**Search among crystals that contain sulfur for a given Sommerfeld coefficient**

Target: a Sommerfeld coefficient of 0.47 mJ/(K²·mol of atoms), within 0.10 mJ/(K²·mol of atoms), among 12 crystals that contain sulfur. Candidates are run one by one with PBEsol+DMFT in w2dynamics 1.1.5 on the bands of Quantum ESPRESSO 7.5. The structures used here were relaxed with r2SCAN in advance. The DMFT results are for the paramagnetic state at 600 K. Candidates and their maximum instantaneous d-shell moment, known from earlier calculations:

| candidate | max. instantaneous moment of a d shell (μB) |
|---|---|
| Ti2S (P6_3/mmc) | 1.62 |
| Zr2V2SeS7 (Cm) | 1.93 |
| SrPdS2O (Cmcm) | 0.96 |
| Ti3NiS6 (R-3) | 1.50 |
| MoS2 (rutile) | 1.80 |
| VS (Pnma) | 1.91 |
| Ti3VS8 (Immm) | 1.92 |
| TiPbS3 (cubic perovskite) | 1.46 |
| Cu3SbS4 (Pmm2) | 0.37 |
| NbS (NiAs type) | 1.69 |
| Sr2CuS2O (Immm) | 0.41 |
| CaPdS2O (Cmcm) | 0.96 |

Guide for crystals that contain sulfur, from earlier results: a larger maximum instantaneous d-shell moment mostly comes with a larger Sommerfeld coefficient. The search starts with CaPdS2O, which gives 1.83 mJ/(K²·mol of atoms). The result exceeds the target, so the search moves to a smaller maximum instantaneous d-shell moment: Sr2CuS2O (0.41 μB) yields 0.47 mJ/(K²·mol of atoms). This is the crystal the search was for, and no further candidate is checked.